For CoMo2 (fluorite), we want the pressure at which its volume per atom equals 14.687 Å³ within 0.050 Å³. Runs with PBEsol in GPAW settle this. Calculations were possible only at 0, 4, 8 and 16 GPa.

Our first run is at 0 GPa, and it comes out at 15.202 Å³. The value so far is too high. Since pressure lowers the volume per atom, the next setting should lie on the side that corrects this, so we try 8 GPa, which gives 14.710 Å³. Since the result now agrees with the target within the tolerance, no further runs are needed.